The question is which biaxial strain in the (001) plane brings the volume per atom of ZrC (rock salt) to 12.40 Å³ within 0.05 Å³. I calculate this with PBEsol in the unnamed plane-wave code. Runs were possible only at -1.5, 0, +1.5 and +3 %, so the answer is limited to these settings.

At 0 %, the first result is 12.72 Å³. The value so far is too high. Since stretching a crystal usually gives it more volume, I moved to −1.5 %, which gave 12.42 Å³. This result is within the tolerance, which ends the search after two runs.